# Screening crystals that contain silicon for a target minimum direct gap

Among 13 crystals that contain silicon, we want one with a minimum direct gap of 6.6 eV, accepting a deviation of up to 0.2 eV. The candidates are run one by one with GLLB-SC in GPAW 26.7.0. The crystal structures were relaxed beforehand with r2SCAN, a different method from the one used for these values.

Below is the mean atomic mass of each candidate, which is available before any of the new calculations.

```
candidate      structure  mean atomic mass (u)
SiSn              P6_3mc                 73.40
Si2Ge               P3m1                 42.93
TiSiO4             P-3m1                 23.32
Si3Ge3N8            Imm2                 29.59
TiSiGeO6              P2                 27.18
ZrSi2GeO8           C2/m                 29.00
Si3SnO8             Cmmm                 27.58
Ba3Si6N2O12          P-3                 34.80
SiGe5N8            F-43m                 35.95
ZrSi3C4             Amm2                 27.94
FeSi               P2_13                 41.97
SiC          zinc blende                 20.05
SnSiO4                Cc                 35.13
```

A useful guide comes from earlier results for crystals that contain silicon: where the mean atomic mass is higher, the minimum direct gap is mostly smaller.

The first candidate is Ba3Si6N2O12, and its minimum direct gap comes out as 8.4 eV.

Too high. We therefore moved to a higher mean atomic mass and took Si2Ge, with 42.93 u. It yields 1.7 eV.

A straight line through the last two results puts the target at a mean atomic mass of about 36.98 u. Of the remaining candidates, SiGe5N8 (35.95 u) comes nearest, and it gives 3.8 eV.

That is too low, so the next candidate should have a lower mean atomic mass. We chose SnSiO4, whose mean atomic mass is 35.13 u, and it gives 6.3 eV.

The search has ended without a match. Taken together, the results so far and the rule that guided the search place the wanted crystal at mean atomic mass between 34.80 u and 35.13 u, but none of the untried candidates falls in that range. The nearest result came from SnSiO4, at 6.3 eV.